For Ta2C (CdI2 type), the density is to be brought to 15.1 g/cm³, within 0.1 g/cm³, by varying the pressure. Calculations with PBE in VASP 6.6.1 supply the values. No setting other than 0, 5, 10, 15 and 20 GPa is available for a run.

A first calculation at 0 GPa yields 14.8 g/cm³. The current result is too low, and pressure raises the density. This points to 10 GPa as the next setting. The run there gives 15.3 g/cm³. A straight line through the last two runs reaches the target at about 6.0 GPa. The nearest available setting is 5 GPa, which gives 15.1 g/cm³. This is within the tolerance, and the search ends.